# Finding the volume per atom that gives GaSb (zinc blende) the wanted pressure

The goal is a pressure of 0.6 GPa for GaSb (zinc blende), within 0.3 GPa. We vary the volume per atom and calculate each setting with revPBE+D4 in VASP 6.6.1. Only 26.908, 27.48, 27.683, 28.052, 28.5, 28.813, 29.197, 29.378 and 30.342 Å³ are available as settings for the runs.

At 26.908 Å³, the first calculation yields 3.1 GPa. The current value is too high. Physics tells us that a smaller volume means a higher pressure. On that basis we pick 28.052 Å³ next and get 0.5 GPa. This lies within the tolerance, so the search stops here after two runs.